Matching a wanted formation energy within crystals of space group P2/m

Candidates come from a set of 14 crystals of space group P2/m, and PBEsol calculations in Quantum ESPRESSO 7.5 give the formation energy of each in turn until one reaches −0.356 eV/atom, within 0.070 eV/atom.

From earlier calculations, the mean nearest-neighbour distance of every candidate is already known:

```
candidate	mean nearest-neighbour distance (Å)
Y6ScAlN8	2.339
HfTi2NbN4	2.144
ZrHf2MoN4	2.212
HfTiN2	2.147
YSc2Al3N6	2.056
YIn5N6	2.307
Ta3Nb	2.827
YScAl2N4	2.142
TiNbCu2	2.642
Li2CoGeO4	1.974
Al2Cu	2.595
GaAlSb2	2.591
ZrNbTe2Se2	2.684
YSc2GaN4	2.213
```

Earlier results for crystals of space group P2/m show that those with a larger mean nearest-neighbour distance mostly have a higher formation energy. This guides the choice of the next candidate.

A calculation on HfTiN2 opens the search and returns −1.933 eV/atom. To bring the result up toward the target, we choose a larger mean nearest-neighbour distance: ZrNbTe2Se2 with 2.684 Å, giving −0.839 eV/atom. The result lies below the target. We move to a larger mean nearest-neighbour distance and take Ta3Nb (2.827 Å), which yields 0.000 eV/atom. The search ends here without a match. The results so far and the search rule place the wanted crystal at mean nearest-neighbour distance between 2.684 Å and 2.827 Å, but none of the untried candidates falls in that range. The closest result is that of Ta3Nb, at 0.000 eV/atom.